At which share of Al replaced by Ga does the lattice parameter c of Al2TeSe (R3m) reach 24.723 Å, within 0.040 Å? Calculations with PET-OMat-S+D3(BJ) in UPET 0.3.1 answer this. Calculations are available only at the following settings: 0, 12.5, 50, 75 and 100 %.

We start at 100 % and obtain 24.019 Å.

Since the first run already sat at one end of the range of settings and its value was too low, the remaining candidates all lie on one side of it. Of these, 50 % comes next, and it gives 24.393 Å.

The last step went the right way but not far enough, so the next run is at 12.5 %, further on. It gives 24.707 Å.

This is within the tolerance of the target, so the search ends here.

The following table gathers every run from this section, in the order in which it was performed.

| share replaced (%) | c (Å) |
|---|---|
| 100 | 24.019 |
| 50 | 24.393 |
| 12.5 | 24.707 |